## Finding a crystal with a set electronic permittivity among crystals of two elements

For 14 crystals of two elements, LDA calculations in Quantum ESPRESSO determine the electronic permittivity one crystal at a time until one matches 5.2 within 0.3. The crystal structures come from an earlier relaxation with PBE.

Each candidate already has a minimum direct gap from earlier calculations. The table collects these values.

| candidate | minimum direct gap (eV) |
|---|---|
| Ge3N4 (I-43d) | 1.623 |
| Al2O3 (R-3c) | 5.793 |
| Si3N4 (I-43d) | 4.067 |
| LiI (wurtzite) | 4.062 |
| AgCl (rock salt) | 2.651 |
| TiO2 (P4_2/mnm) | 1.770 |
| Zr3N4 (I-43d) | 1.591 |
| BN (zinc blende) | 8.704 |
| Y2O3 (P-3m1) | 4.289 |
| BAs (wurtzite) | 2.055 |
| HfO2 (P4_2/nmc) | 4.656 |
| AlAs (zinc blende) | 1.546 |
| SiO2 (P3_221) | 5.767 |
| B6Sb (R-3m) | 2.307 |

In earlier results, crystals of two elements whose minimum direct gap is larger mostly show an electronic permittivity that is lower. The choice of candidates relies on this. The first candidate is TiO2, with an electronic permittivity of 8.0. The result exceeds the target. We pick Y2O3, with a larger minimum direct gap of 4.289 eV, and obtain 4.5. A linear estimate through the last two results gives a minimum direct gap of about 3.785 eV for the target. LiI, at 4.062 eV, comes closest among those left and yields 3.2. The rule of thumb fails for LiI, whose result moves away from the target. Other factors besides the minimum direct gap matter. To raise the value, the next candidate is BAs, with a smaller minimum direct gap of 2.055 eV. It gives 9.7. Too high, so we choose AgCl, whose minimum direct gap is larger at 2.651 eV. Its result is 5.4. The result falls within the tolerance of the target, so this crystal is the one sought, found after five runs.